Our target is a mean nearest-neighbour distance of 2.0151 Å for LuFeO3 (P6_3cm), within 0.0009 Å. We vary the strain along [0001] under uniaxial stress and calculate each setting with CHGNet 0.3.0 in the chgnet package. The answer has to come from a fixed set of settings, because runs are possible only at -2.4, -1.6, -0.8 and 0 %.

Our first setting is 0 %. It gives 2.0231 Å. The value so far is too high. Since stretching a crystal usually moves its atoms apart, we move to -1.6 %, which gives 2.0135 Å. Between -1.6 % and 0 % the value crosses the target, so -0.8 % comes next. It yields 2.0180 Å. The search ends without a match. Between the neighbouring settings -1.6 % and -0.8 % the result crosses 2.0151 Å, yet both miss the tolerance. -1.6 % gives the nearest value, 2.0135 Å, and the crossing lies at about -1.32 % by linear interpolation.